Among 17 crystals that contain gallium, we look for a volume per atom of 26.1 Å³ within 0.6 Å³, computing each candidate with LDA in CP2K. The mean atomic mass is already known for every candidate. The table lists it:

\begin{tabular}{lrr}
\hline
candidate & structure & mean atomic mass (u) \\
\hline
AlGa4InN6 & P3m1 & 42 \\
LaAlGa2O6 & R3 & 40 \\
Al2GaP3 & P3m1 & 36 \\
Sc3AlGa4As8 & Pm & 65 \\
Al3Ga2Sb3As2 & R3m & 74 \\
GaTlTeSe & R3m & 120 \\
Ga3In3SbAs5 & Cm & 87 \\
Y2ScGaN4 & P4mm & 44 \\
AlGaIn2Se6 & P-6m2 & 80 \\
Ga2Ag2SeS3 & C2 & 66 \\
GaIn2 & Cmcm & 100 \\
AlGa3SbN3 & P3m1 & 50 \\
Ga2SbP & P-4m2 & 73 \\
AlGa2SbP2 & P3m1 & 58 \\
Ga2InN3 & I-4m2 & 49 \\
GaInS2 & P-6m2 & 62 \\
AlGa3SbPN2 & Cm & 52 \\
\hline
\end{tabular}

The choice follows a trend seen in earlier results for crystals that contain gallium. Those with a higher mean atomic mass mostly also have a larger volume per atom.

The search opens with AlGaIn2Se6. Its volume per atom is 23.9 Å³. This is too low, so we take a crystal with a higher mean atomic mass next: Ga3In3SbAs5, whose mean atomic mass is 87 u. It gives 25.8 Å³. That is within the tolerance, so the search has found its crystal.